Tuning the change in volume per atom of MgZn2O3 (P3m1) by pressure

The question addressed here is what pressure gives MgZn2O3 (P3m1) a change in volume per atom of -7.1 %, allowing a deviation of 0.3 %. It is answered by calculations with PBEsol in VASP. Calculations are available only at 4, 8, 12 and 16 GPa.

The first run, at 16 GPa, gives -9.1 %. The value from the first run, taken at an end of the range, was too low. Since the search cannot go further in that direction, it proceeds to 8 GPa, where the value is -5.1 %. From a linear estimate based on the last two runs, about 12.0 GPa is expected to give the target. The calculation is therefore run at 12 GPa and returns -7.2 %. This agrees with the target of -7.1 % within the tolerance, and the search ends after three runs.